## Search over strain along [1-100] under uniaxial stress for a chosen band gap in ScGaInN3 (P3m1)

Runs with PBE in ABINIT are used to locate the strain along [1-100] under uniaxial stress at which the band gap of ScGaInN3 (P3m1) equals 0.88 eV, within 0.01 eV. The calculations can be done at 0, +0.75, +1.5 and +2.25 % and at no other settings.

Initial setting 0 %. Result: 0.95 eV.

The starting setting was the end of the available range, and its value was too high. The search can move in one direction only. Next: +1.5 %, giving 0.88 eV.

That meets the target 0.88 eV within tolerance. Search stopped after two runs.